We are looking for a crystal among 14 crystals with the cubic perovskite structure that contain oxygen whose density is 6.638 g/cm³, to within 0.200 g/cm³. Each candidate is calculated with SevenNet-0 in SevenNet, one after the other.

For each candidate we already know the mean atomic mass, as shown below.

| candidate | mean atomic mass (u) |
|---|---|
| SrNbO3 | 46 |
| MnHgO3 | 61 |
| NdRuO3 | 59 |
| CaGeO3 | 32 |
| SrPbO3 | 69 |
| TaCdO3 | 68 |
| BaPbO3 | 79 |
| TaZnO3 | 59 |
| LaLuO3 | 72 |
| BaSnO3 | 61 |
| HfGeO3 | 60 |
| BaGeO3 | 52 |
| TiGeO3 | 34 |
| NdAlO3 | 44 |

Within crystals with the cubic perovskite structure that contain oxygen, earlier results link a higher mean atomic mass to a higher density in most cases. This relation shapes the choice of candidates.

The search begins with TaZnO3, with a density of 7.648 g/cm³.

Since the value is too high, we picked SrNbO3, which has a lower mean atomic mass of 46 u. The result is 5.552 g/cm³.

From a linear estimate through the last two points, the target corresponds to a mean atomic mass near 53 u. The closest candidate left is BaGeO3, at 52 u, which yields 6.774 g/cm³.

With this value inside the tolerance, the search is complete and this crystal is the answer.